The study searches 8 crystals that contain gallium for one with a longitudinal speed of sound of 3.94 km/s, within 0.10 km/s. We compute the longitudinal speed of sound for one candidate after another, using PET-OMAD-S in UPET. We start from the mean atomic mass, which the table gives for each candidate.

| candidate | structure | mean atomic mass (u) |
|---|---|---|
| GaRh | CsCl type | 86.32 |
| Ga6InSb7 | R3m | 98.96 |
| Al4Ga3InAs2P6 | Cm | 47.98 |
| YSc3GaInN6 | Cm | 41.03 |
| Al3Ga2As5 | R3m | 59.50 |
| GaMo6P | Pm-3 | 84.55 |
| GaIn4Sb5 | I-4m2 | 113.78 |
| AlGa3SbAs3 | Cm | 72.83 |

The search draws on earlier results for crystals that contain gallium, in which the longitudinal speed of sound is mostly lower where the mean atomic mass is higher.

The first candidate is GaMo6P, and its longitudinal speed of sound comes out as 6.53 km/s. Too high. The next candidate, Ga6InSb7, has a higher mean atomic mass (98.96 u) and yields 3.75 km/s. Too low. The next candidate, GaRh, has a lower mean atomic mass (86.32 u) and yields 5.02 km/s. After three runs, the search ends without a match. The results so far and the search rule place the mean atomic mass of the wanted crystal between 86.32 u and 98.96 u, yet none of the untried candidates falls in that range. The closest result belongs to Ga6InSb7, at 3.75 km/s.